# Screening crystals that contain bismuth for a target Debye temperature

Which of 12 crystals that contain bismuth has a Debye temperature of 365.30 K, within 8.00 K? We calculated the Debye temperature with PBEsol in VASP 6.6.1, one candidate at a time.

Earlier calculations provide the mean nearest-neighbour distance for all candidates, as summarised below.

| candidate | mean nearest-neighbour distance (Å) |
|---|---|
| Sr5CaBi2N2 (I4/mmm) | 2.75 |
| Si3Bi4 (P-43m) | 2.72 |
| ScAg2BiS4 (P2/m) | 2.66 |
| Li4Mg4Bi3As (P-43m) | 2.79 |
| Sr2Bi (I4/mmm) | 3.40 |
| CaPbBi2 (P4/mmm) | 3.43 |
| Sr6BiSbN2 (Fm-3m) | 2.79 |
| NaSn2BiO6 (R3) | 2.12 |
| LiBiTe2 (R-3m) | 3.02 |
| Y3BiSeSO4 (Amm2) | 2.40 |
| In3BiO6 (R3) | 2.16 |
| Tl2BiSbSe4 (C2/m) | 2.97 |

Earlier results for crystals that contain bismuth show that those with a larger mean nearest-neighbour distance mostly have a lower Debye temperature. This trend was used to guide the choice among the candidates.

We began with Tl2BiSbSe4, for which the Debye temperature is 189.14 K. As the result falls short of the target, we turned to a crystal with a smaller mean nearest-neighbour distance, namely NaSn2BiO6 (2.12 Å), which yields 419.22 K. Fitting a straight line to the last two points, the target corresponds to a mean nearest-neighbour distance near 2.32 Å. Y3BiSeSO4, at 2.40 Å, is the nearest candidate left and yields 273.65 K. Linear estimation from the two most recent results points to a mean nearest-neighbour distance of about 2.22 Å. Among the remaining crystals, In3BiO6, with 2.16 Å, is closest and gave 360.39 K. This crystal thus satisfies the target of 365.30 K within the tolerance and is the one sought.